## Locating the biaxial strain in the (0001) plane that yields a desired minimum direct gap for GaN (wurtzite)

The aim is a minimum direct gap of 1.836 eV (tolerance 0.010 eV) for GaN (wurtzite), to be reached by varying the biaxial strain in the (0001) plane. Calculations use PBEsol in VASP. Calculations are available only at -1.5, -0.75, 0, +0.75 and +1.5 %.

The first run, at 0 %, gives 1.901 eV.

The value is too high. To learn which way to move, a second run at +0.75 % is made, giving 1.841 eV.

The search is complete after two runs, since this value matches the target within the tolerance.